The task is to find the pressure that brings the lattice parameter c of LiCdH2 (P4/mmm) to 2.803 Å, within 0.009 Å. Each run uses r2SCAN+D3(BJ) in VASP 6.6.1. Only the settings 0, 2.5, 5 and 10 GPa are available for this search.

The first run, at 0 GPa, gives 2.992 Å.

So far the result is too high, and pressure usually shortens the lattice parameters. The next run therefore uses 5 GPa and yields 2.882 Å.

A straight line through the two latest results meets the target near 8.6 GPa. The closest available setting is 10 GPa, which gives 2.806 Å.

The value falls within the tolerance of the target, which ends the search.